### Finding the biaxial strain in the (100) plane that gives Al2NiCu (P4/mmm) the wanted in-plane stress

Using PBE in VASP 6.6.1, we look for the biaxial strain in the (100) plane at which the in-plane stress of Al2NiCu (P4/mmm) equals 1.78 GPa to within 0.10 GPa. Keep in mind that calculations are available only at -1, -0.5, +0.5 and +1 %, so the answer has to be one of these settings.

The calculation at +0.5 % comes out at 0.90 GPa.

So far the result is too low. Recall that more stretching needs more tensile stress. Following that, we try +1 % next and obtain 1.81 GPa.

The target is met within the tolerance, and the search is complete.